The search asks which of 15 crystals that contain tin has a mean nearest-neighbour distance of 2.72 Å, within 0.05 Å. The mean nearest-neighbour distance is calculated with PET-OMAD-S in UPET 0.3.1, one candidate at a time. Before any calculation of the target property, the mean atomic mass of every candidate was already available, as listed below.

```
candidate           mean atomic mass (u)
Na2AgSn (P6_3/mmc)                    68
Ba2SnS3 (P-3m1)                       82
Ni3PdSi2Sn2 (Pm)                      72
Ta6SnSb (Pm-3)                       166
GeSn2Te3 (P-3m1)                     115
Si6SnC (R3m)                          37
Cu3Ag3Sn2 (Pm)                        94
ZnHgSn2O6 (R3)                        60
Si4SnC5 (Cm)                          29
SiGeSn4N8 (Pm)                        49
LaSnPb2 (P4/mmm)                     168
Ru4Si3Sn (R3)                         76
CdSn2As2 (R-3m)                      100
Co3SiSn3 (Cm)                         80
Zn3Pt3Sn2 (Pmm2)                     127
```

Since earlier results for crystals that contain tin show that those with a higher mean atomic mass mostly also have a larger mean nearest-neighbour distance, the mean atomic mass served as a guide in choosing the next candidate.

The search starts with Ni3PdSi2Sn2, whose mean nearest-neighbour distance comes out at 2.36 Å.

The value falls short, so CdSn2As2 is calculated next, as its mean atomic mass of 100 u is higher. This gives 2.78 Å.

From a straight line through the previous two points, the target should correspond to a mean atomic mass of about 96 u. The candidate nearest to this is Cu3Ag3Sn2, with 94 u, which gives 2.74 Å.

This crystal is therefore the one the search was looking for, found after three runs.